Using PBEsol in SIESTA, I went through 13 crystals that contain gallium one at a time to find one with an effective electron mass of 0.24 mₑ, allowing 0.01 mₑ.

The minimum direct gap of each candidate was already known from earlier calculations:

\begin{tabular}{lrr}
\hline
candidate & structure & minimum direct gap (eV) \\
\hline
Ga5InAs4P2 & R3 & 0.55 \\
Ga3InP4 & P-4m2 & 1.47 \\
ScGaO3 & R32 & 3.72 \\
Ga2S3 & Cc & 1.87 \\
Ba3Ga2O6 & I4/mmm & 1.36 \\
Ga5As4P & R3m & 0.59 \\
Ga2InP3 & P3m1 & 0.96 \\
Al2Ga4AsP5 & Pmm2 & 1.53 \\
AlGa2As3 & I-4m2 & 0.86 \\
LuGaO3 & P6\_3/mmc & 2.59 \\
Li3GaO3 & R32 & 2.12 \\
Ga2CdSe4 & I-4 & 1.36 \\
Al2GaInO6 & R3 & 3.15 \\
\hline
\end{tabular}

In earlier results for crystals that contain gallium, the effective electron mass was mostly larger when the minimum direct gap was larger, which I used to pick the next candidate.

The search began with Li3GaO3, for which I got 0.54 mₑ. Too high, so I moved to a smaller minimum direct gap and tried Ga5InAs4P2, whose minimum direct gap is 0.55 eV. The result was 0.06 mₑ. A linear estimate from the previous two results put the target at a minimum direct gap near 1.14 eV. Next was Ga2InP3, whose minimum direct gap of 0.96 eV was the closest left, and it came out at 0.09 mₑ. The result was below the target, so the next candidate needed a larger minimum direct gap. I chose Ga2S3 (1.87 eV), which gave 0.24 mₑ. The result was within the tolerance, so the search among the crystals ended here after four runs.